The aim is to identify which of 15 crystals that contain magnesium has a formation energy of -2.7814 eV/atom, within 0.1000 eV/atom. The formation energy is calculated for one candidate at a time with r2SCAN+rVV10 in the unnamed plane-wave code. For guidance, the mean atomic mass of every candidate, known in advance, is tabulated below.

| candidate | structure | mean atomic mass (u) |
|---|---|---|
| Mg2CdHg2Te5 | C222 | 120.0 |
| MgZnO2 | R3m | 30.4 |
| MgSiO3 | P2_1/c | 20.1 |
| CaMgCl4 | C2/m | 34.4 |
| Sr2MgMoO6 | I4/m | 39.1 |
| Mg4HfTiO8 | C2/m | 32.3 |
| Mg3AlGaO6 | R3m | 24.1 |
| Mg2TaAlO6 | Fm-3m | 35.3 |
| MgGa2Se4 | R-3m | 68.5 |
| MgHfAl2O6 | R32 | 35.3 |
| Mg2AlAgS4 | I-42m | 39.0 |
| BaMg2As2 | P-3m1 | 67.2 |
| MgNiSb | half-Heusler | 68.3 |
| MgSn3O4 | P4mm | 55.6 |
| Mg3SnO | Pm-3m | 41.5 |

Earlier results for crystals that contain magnesium show that those with a higher mean atomic mass mostly have a higher formation energy. This is used to guide the choice of candidates.

The search begins with MgSn3O4, giving -1.6752 eV/atom.

Since the value was above the target, MgZnO2 was tried next, with a lower mean atomic mass of 30.4 u. The result was -2.2579 eV/atom.

To bring the value down, the search moved to a lower mean atomic mass: MgSiO3, with 20.1 u, gave -3.1174 eV/atom.

A straight line through the last two results put the target at a mean atomic mass of about 24.1 u. Of the remaining candidates, Mg3AlGaO6 came nearest (24.1 u) and gave -2.7430 eV/atom.

This is within the tolerance of the target, so this crystal is the one sought, and the search was ended after four runs.